**Finding the pressure that gives GaAlN2 (R3m) a target isotopically pure lattice thermal conductivity at 300 K**

At which pressure does the isotopically pure lattice thermal conductivity at 300 K of GaAlN2 (R3m) come to 163.3 W/(m K), within 1.0 W/(m K)? Calculations with PET-MAD-S 1.6 in UPET answer the question. Runs exist only at the following settings: 0, 1.5, 3 and 4.5 GPa.

The search begins at 3 GPa, which gives 180.7 W/(m K). The result exceeds the target. To learn which way to move, we add a run at 1.5 GPa and get 171.8 W/(m K). The last two runs, joined by a straight line, point to about 0.1 GPa. The closest available setting, 0 GPa, gives 162.8 W/(m K). The result is close enough to the target, and no further run is needed.